Find the biaxial strain in the (10-10) plane that brings the density of TaC (P-62m) to 13.49 g/cm³ within 0.01 g/cm³. Calculations use PBEsol in VASP. Only -3, -2, -1 and 0 % may be used as settings for the runs.

At -3 % the result is 13.65 g/cm³. The value so far is too high. Since stretching a crystal usually lowers its density, the next setting to try is -1 %, which gives 13.49 g/cm³. This falls within the tolerance, which ends the search.